Which of 12 crystals of two elements has a density of 6.74 g/cm³, within 0.10 g/cm³? To answer this, the density is computed with LDA, using CP2K, for one candidate at a time.

The table lists each candidate together with its mean atomic mass, which is already known.

```
candidate  structure  mean atomic mass (u)
Al3Ag           Cmmm                  47.2
TiGe2         I4/mmm                  64.4
ZrO2          rutile                  41.1
CaO        rock salt                  28.0
ZrI5            Cmcm                 121.0
Si4C            R-3m                  24.9
GaIn            Aem2                  92.3
CdS        NiAs type                  72.2
Si3Sn           P3m1                  50.7
SnSb            Pmna                 120.2
AlNi            Cmcm                  42.8
CoSi2      CdI2 type                  38.4
```

For crystals of two elements, earlier results show a general trend: where the mean atomic mass is higher, the density is mostly higher. This trend guides the choice.

The search begins with CaO, and the calculation gives 3.52 g/cm³. The result lies below the target, so the search turns to GaIn, whose mean atomic mass of 92.3 u is higher. Its calculated value is 6.68 g/cm³. This crystal meets the target of 6.74 g/cm³ within the tolerance, and the search ends after two runs.